We want the biaxial strain in the (111) plane at which the density of states near the Fermi level of LaTe (rock salt) reaches 0.610 states/eV per atom, within 0.007 states/eV per atom, and we find it with r2SCAN calculations in the unnamed plane-wave code. The runs are limited to -4.5, -3, -1.5 and 0 %, and nothing in between.

We begin with 0 %, which gives 0.694 states/eV per atom.

Starting at an end of the range, we get a value that is too high. That leaves one direction to search in. −3 % comes next and gives 0.631 states/eV per atom.

We take a linear estimate through the last two runs: about −4.0 %. The nearest available setting, −4.5 %, gives 0.594 states/eV per atom.

Between −4.5 % and −3 % there is no other setting, and the target of 0.610 states/eV per atom lies between their results. Neither is within the tolerance, so we report the closer one, −4.5 %, with 0.594 states/eV per atom. Linear interpolation puts the target at about −3.9 %.

This table collects the runs described above, in the order we did them.

| strain (%) | DOS within 0.2 eV of the Fermi level (states/eV per atom) |
|---|---|
| 0 | 0.694 |
| −3 | 0.631 |
| −4.5 | 0.594 |